# Selection by Debye temperature within crystals of two elements

Which of 13 crystals of two elements has a Debye temperature of 246.86 K, to within 10.00 K? To answer this, candidates are calculated one after another with PBEsol, using the unnamed code.

Earlier calculations provide the mean nearest-neighbour distance for every candidate, as set out in the following table.

```
candidate	mean nearest-neighbour distance (Å)
NaIn2 (P6_3/mmc)	3.044
Al2Co (antifluorite)	2.427
TaO (Pm-3m)	2.096
Al2O3 (R-3)	1.853
IrMo (R-3m)	2.731
Ti3Ru2 (I4/mmm)	2.625
Ti3Au (Cu3Au type)	2.842
Ti4Al3 (P6_3/m)	2.701
CuRu3 (P4/mmm)	2.619
HfRu (CsCl type)	2.780
ZrNb (Cmmm)	2.921
TaCo2 (cubic Laves)	2.484
VMo3 (Immm)	2.670
```

Among crystals of two elements, earlier results indicate that a larger mean nearest-neighbour distance mostly goes with a lower Debye temperature. The selection of candidates is guided accordingly. The first candidate is CuRu3, whose Debye temperature comes out as 487.19 K. As the value is too high, the search moved to a larger mean nearest-neighbour distance, taking NaIn2 (3.044 Å). The outcome was 165.61 K. A linear estimate from the last two results suggests a mean nearest-neighbour distance of roughly 2.937 Å. The closest remaining candidate is ZrNb, with 2.921 Å, whose calculation yielded 215.91 K. From a linear estimate through the last two points, a mean nearest-neighbour distance of about 2.845 Å is expected to meet the target. Ti3Au, with 2.842 Å, lies closest, and it gave 235.82 K. Joining the last two results by a straight line gives a mean nearest-neighbour distance of about 2.798 Å for the target. Among those left, HfRu (2.780 Å) is nearest, and its result was 355.85 K. The search is complete, and it has not produced a match. Taking the results to date and the guiding rule into account, the mean nearest-neighbour distance of the wanted crystal should be between 2.780 Å and 2.842 Å. The untried candidates do not include any with a value in that interval. The closest result obtained was 235.82 K, for Ti3Au.